# Tuning the band gap of CdS (zinc blende) by share of Cd replaced by Zn

Question: at which share of Cd replaced by Zn does the band gap of CdS (zinc blende) reach 0.94 eV, within 0.06 eV? The answer is obtained from PBEsol calculations in Quantum ESPRESSO 7.5. Calculations are available only at 0, 25, 50, 75 and 100 %.

At 25 %, the calculation yields 1.18 eV. The value exceeds the target. One run does not show which way to go, so the next is at 0 %, giving 0.97 eV. The deviation from the target 0.94 eV is within the tolerance, so the search stops here.